The question was which of 11 crystals of three elements has a Debye temperature of 449.9 K, to within 10.0 K. I calculated the Debye temperature for one candidate at a time with PET-OMat-S in UPET.

Here are the mean nearest-neighbour distances of the candidates, as known from previous calculations:

| candidate | structure | mean nearest-neighbour distance (Å) |
|---|---|---|
| Al5CoNi | R3m | 2.563 |
| RuWN2 | Cc | 2.046 |
| ScInN2 | P-4m2 | 2.134 |
| RbFeTe2 | C2/c | 2.842 |
| Ga2InP3 | Imm2 | 2.412 |
| Co5RhMo2 | Amm2 | 2.513 |
| FeCoN2 | P-4m2 | 1.825 |
| Pb5TeSe4 | R-3m | 3.132 |
| SrVAs2 | P2_1/c | 2.560 |
| NiPdSi2 | Pmm2 | 2.384 |
| HfMn6Ga6 | P6/mmm | 2.564 |

Earlier results for crystals of three elements show that those with a larger mean nearest-neighbour distance mostly have a lower Debye temperature, and I used that to guide the choice.

NiPdSi2 was calculated first and gave a Debye temperature of 389.9 K. That is too low, so the next candidate had a smaller mean nearest-neighbour distance: ScInN2, at 2.134 Å. It gave 403.1 K. With the result too low, I turned to RuWN2, which has a smaller mean nearest-neighbour distance (2.046 Å), and obtained 393.9 K. The result for RuWN2 moved away from the target, against the rule of thumb, so the mean nearest-neighbour distance is clearly not all that counts. Being below the target, this pointed towards a smaller mean nearest-neighbour distance, so I took FeCoN2 next, with a mean nearest-neighbour distance of 1.825 Å, and got 444.3 K. This crystal fits the target, so no further candidates needed checking.